Search over share of Tl replaced by Ga for a set formation energy in LaMgTl (P-62m)

PBE calculations in the unnamed code are used to find the share of Tl replaced by Ga that gives LaMgTl (P-62m) a formation energy of -0.413 eV/atom. A result within 0.005 eV/atom counts as a match. Only 0, 33.3, 66.7 and 100 % can be used as settings.

The first run, at 66.7 %, gives -0.442 eV/atom. The value is below the target. A second run at 0 % is needed to find the direction. It gives -0.379 eV/atom.

The next setting comes from a straight line through the last two runs, which gives about 36 %. The nearest available choice is 33.3 %. The run there gives -0.416 eV/atom. That is within the allowed distance from -0.413 eV/atom. The search is complete.

The table below lists every run in chronological order.

| share replaced (%) | formation energy (eV/atom) |
|---|---|
| 66.7 | -0.442 |
| 0 | -0.379 |
| 33.3 | -0.416 |